## A target product of resistivity and mean free path among crystals of two elements

Among 15 crystals of two elements, we look for one with a product of resistivity and mean free path of 11.147 ×10⁻¹⁶ Ω m², to within 0.700 ×10⁻¹⁶ Ω m². Each candidate is calculated in turn with PBEsol, using VASP. For each candidate the volume per atom is known from earlier calculations, and the values are as follows.

```
candidate   structure  volume per atom (Å³)
NbV            P4/nmm                  15.2
AuRu          WC type                  15.2
SrGa4          I4/mmm                  20.5
MgIn             R-3m                  22.9
W2N          I4_1/amd                  11.9
ScGa3      Cu3Au type                  16.6
K3Ba            Fm-3m                  67.9
TiW3             Cmmm                  15.7
Ni2Ge3          P-3m1                  14.3
LiPt5          P6/mmm                  17.2
ZrBr2        fluorite                  23.9
Cu3Pt           P-6m2                  12.6
Pt2Rh       CdI2 type                  14.5
Pt3Mo          I4/mmm                  14.9
YC2            P6/mmm                   9.7
```

For crystals of two elements, earlier results suggest that where the volume per atom is larger, the product of resistivity and mean free path is mostly larger as well. That points us toward the next candidate. For NbV, the first candidate, the product of resistivity and mean free path is 4.465 ×10⁻¹⁶ Ω m². The value falls short, so we go to MgIn, whose volume per atom of 22.9 Å³ is larger. We obtain 9.261 ×10⁻¹⁶ Ω m². The straight line through the two most recent results meets the target at a volume per atom near 25.9 Å³. So ZrBr2 is next, at 23.9 Å³, and it gives 12.907 ×10⁻¹⁶ Ω m². Here the search comes to an end, and without a result. What the computations and the guiding rule tell us is that the volume per atom of the wanted crystal lies between 22.9 Å³ and 23.9 Å³. None of the candidates still untried sits in that range. For reference, the closest we got was 12.907 ×10⁻¹⁶ Ω m², for ZrBr2, across three runs in total.